Setting the density of GeSnN2 (R-3m) by adjusting the pressure

I search for the pressure at which the density of GeSnN2 (R-3m) comes to 7.34 g/cm³, accepting a deviation of 0.02 g/cm³. Each run is an r2SCAN calculation in VASP. The settings available to me are 0, 2.5, 5 and 7.5 GPa, and nothing in between.

Starting at 0 GPa, I get 7.03 g/cm³. The result is too low. I know that pressure raises the density, so the next setting is 5 GPa. It gives 7.24 g/cm³.

From the last two points, a straight line gives roughly 7.4 GPa. The closest setting I can use is 7.5 GPa, and it gives 7.34 g/cm³. That is close enough to the target of 7.34 g/cm³, and I stop.

I collect all of these runs in the following table, in the order in which I made them.

| pressure (GPa) | density (g/cm³) |
|---|---|
| 0 | 7.03 |
| 5 | 7.24 |
| 7.5 | 7.34 |